Which of 10 crystals of space group Imm2 that contain phosphorus has a minimum optical phonon frequency of 64.7 cm⁻¹, within 0.7 cm⁻¹, is determined by calculating the minimum optical phonon frequency for one candidate at a time with PBEsol in the unnamed plane-wave code.

Earlier calculations give the mean nearest-neighbour distance of every candidate, as listed in the following table.

```
candidate  mean nearest-neighbour distance (Å)
Al5As2P3                                  2.38
AlGaInP3                                  2.40
In5As2P3                                  2.56
Ga2SbAsP2                                 2.44
In3AsP2                                   2.56
Ga3SbAsP                                  2.46
Ga5As2P3                                  2.37
Al3Sb2P                                   2.47
Ga2InAsP2                                 2.40
AlGa2SbP2                                 2.43
```

Earlier results for crystals of space group Imm2 that contain phosphorus show that those with a larger mean nearest-neighbour distance mostly have a lower minimum optical phonon frequency. For crystals of space group Imm2 that contain phosphorus, this is used to guide the choice.

The minimum optical phonon frequency of In5As2P3, taken first, comes out as 46.0 cm⁻¹. As the last value lies below the target, AlGa2SbP2, with a smaller mean nearest-neighbour distance of 2.43 Å, follows. It yields 65.2 cm⁻¹. This crystal is therefore the one sought, and the search ends after two runs.